# Screening crystals that contain carbon for a desired volume per atom

Which of 13 crystals that contain carbon has a volume per atom of 8.4 Å³, within 0.5 Å³? The volume per atom is calculated with PBE in VASP, one candidate at a time.

For all candidates the mean atomic mass is known in advance, as listed here.

| candidate | structure | mean atomic mass (u) |
|---|---|---|
| Cd2C | antifluorite | 78.94 |
| Sn2C3 | P4/mmm | 54.69 |
| Si4C | P-62m | 24.87 |
| SiC | I4/mmm | 20.05 |
| C4N | Cmmm | 12.41 |
| SmNiC2 | Amm2 | 58.27 |
| Hf3C4 | Cmmm | 83.36 |
| BC7 | P3m1 | 11.86 |
| C4N | P6/mmm | 12.41 |
| C3N2 | P-6m2 | 12.81 |
| ScSiC3 | P6/mmm | 21.81 |
| W3C2 | P4/mmm | 115.11 |
| SiB5C | C2/m | 13.45 |

The choice is guided by earlier results for crystals that contain carbon: in these, a higher mean atomic mass mostly accompanies a larger volume per atom. Starting with ScSiC3, the result is 13.7 Å³. As the value is above the target, BC7 is tried next, having a lower mean atomic mass (11.86 u). It yields 5.9 Å³. The last two results, joined by a straight line, point to a mean atomic mass near 15.05 u. The closest remaining candidate, SiB5C (13.45 u), gives 8.9 Å³. With the target at 8.4 Å³, this result is close enough, and the search concludes with this crystal.